Search over biaxial strain in the (001) plane for a target mean nearest-neighbour distance in Zr3N2O3 (Cmc2_1)

This search looks for the biaxial strain in the (001) plane that brings the mean nearest-neighbour distance of Zr3N2O3 (Cmc2_1) to 2.057 Å within 0.002 Å. All runs use r2SCAN in VASP. Only the settings -2.25, -1.5, -0.75 and 0 % were available for the runs.

The first run, at -0.75 %, gives 2.068 Å. The value so far is too high. Since stretching a crystal usually moves its atoms apart, the next setting is -2.25 %, which gives 2.048 Å.

Drawing a straight line through the last two results puts the target at about -1.58 %. Of the available settings, -1.5 % is nearest, and it gives 2.058 Å. This is within the tolerance, and the search ends after three runs.